This search looks among 9 films with (11-20) faces for an electron affinity of 4.2 eV within 0.1 eV. Each candidate is calculated in turn with PBE+D3(BJ) in CP2K. All structures come from an earlier relaxation with LDA.

From earlier calculations, band gap is already known for each candidate:

| candidate | crystal structure | film | band gap (eV) |
|---|---|---|---|
| GaInSb2(11-20) | R3m | 4.4 Å | 1.072 |
| Cd2TeS(11-20) | P3m1 | 6.5 Å | 1.937 |
| ZnSiN2(11-20) | R3m | 7.6 Å | 1.219 |
| Hg3TeS2(11-20) | P3m1 | 8.5 Å | 0.745 |
| Al4C3(11-20) | R-3m | 6.6 Å | 1.414 |
| Hg2TeSe(11-20) | P3m1 | 8.9 Å | 0.837 |
| LiBSe2(11-20) | P3m1 | 3.5 Å | 2.288 |
| La2AlGaO6(11-20) | R-3 | 5.4 Å | 3.410 |
| ZnTe(11-20) | wurtzite | 8.5 Å | 2.293 |

Guiding the choice is a rule from earlier results for films with (11-20) faces: as band gap rises, electron affinity mostly falls. A first calculation on LiBSe2(11-20) yields 3.4 eV. Since the result is too low, Al4C3(11-20) is chosen next for its smaller band gap of 1.414 eV, and it gives 3.2 eV. Against the rule of thumb, Al4C3(11-20) lands further from the target, which shows that band gap alone does not decide. The search continues. Since the result is too low, Hg3TeS2(11-20) is chosen next for its smaller band gap of 0.745 eV, and it gives 4.4 eV. Next, Hg2TeSe(11-20) is chosen, since its band gap of 0.837 eV lies nearest to the 0.857 eV given by a straight line through the last two results. It gives 4.3 eV. With this result the crystal that was looked for has been found.